At which biaxial strain in the (110) plane does the strain normal to the plane of Si (diamond) reach -0.659 %? A deviation of 0.100 % is allowed. The runs use spline MEAM in LAMMPS. The settings at which a calculation may be performed are restricted to -1.6, -0.8, +0.8 and +1.6 %.

The search begins at +1.6 %. There the value is -1.404 %. So far the result was too low. It is known that a crystal that is stretched in a plane usually gets thinner across it. That pointed to +0.8 % as the next setting. The run gave -0.643 %. The value is close enough to the target. No further runs are needed. Exactly -0.659 % lies at about +0.817 %. This follows from interpolating between the runs.